PBEsol calculations in VASP are used to find the strain along [0001] under uniaxial stress at which BeO (wurtzite) has a transverse strain of −0.25 %, to within 0.05 %. Only the settings -3, -1.5, +1.5 and +3 % are open for runs.

Run 1 at −3 % yields 0.55 %.
The last result is too high, and a crystal that is stretched in one direction usually shrinks across it. The next run therefore uses −1.5 % and gives 0.26 %.
The last two points put the target near +1.1 % on a straight line. Run at +1.5 %, the nearest available, gives −0.22 %.
That lies close enough to the target of −0.25 %, and the search stops here after three runs.